Here I looked for the thickness of a film with (110) faces that gives MgSiAs2 (I-42d) an ionisation energy of 5.201 eV, allowing a deviation of 0.002 eV. All runs used PBEsol in VASP. One thing to be aware of is that the setting cannot be varied freely. Runs are possible at 6.3, 8.4, 10.5 and 12.6 Å and at no other values.

The first run, at 12.6 Å, gives 5.271 eV. Starting at an extreme setting has a useful consequence here: the value was too high, so every remaining candidate lies on the same side. The next run used 10.5 Å and returned 5.206 eV. The value moved toward the target, though not far enough. Going further, to 8.4 Å, gives 5.201 eV. That is close enough to 5.201 eV, so no further runs were needed.